Tuning the minimum optical phonon frequency of MgZnF4 (Cmmm) by varying the biaxial strain in the (001) plane

Using SevenNet-l3i5 in SevenNet, we searched for the biaxial strain in the (001) plane at which MgZnF4 (Cmmm) has a minimum optical phonon frequency of 67.4 cm⁻¹, within 1.0 cm⁻¹. Only -2, -1, 0, +1 and +2 % are available as settings for the runs.

Starting at +2 %, we obtain 88.6 cm⁻¹. The first run, at one end of the range of settings, gave a value above the target. All remaining settings lay on one side of it. We therefore ran 0 % next, which gave 75.3 cm⁻¹. A straight line through the last two runs reaches the target at about −1.2 %. The nearest available setting is −1 %, which gives 67.2 cm⁻¹. This meets the target within the tolerance. The search required three runs.